Search over share of P replaced by N for Ga5As2P3 (R3m). Target density: 5.310 g/cm³ ± 0.060 g/cm³. Method PBE, program VASP. The available settings are 0, 33.3, 66.7, 83.3 and 100 %, and no others can be run.

The first calculation, at 66.7 %, returns 5.088 g/cm³.

Too low, and the direction is not yet known. Second run at 83.3 %: 5.332 g/cm³. This is within tolerance of the target, so the search ends.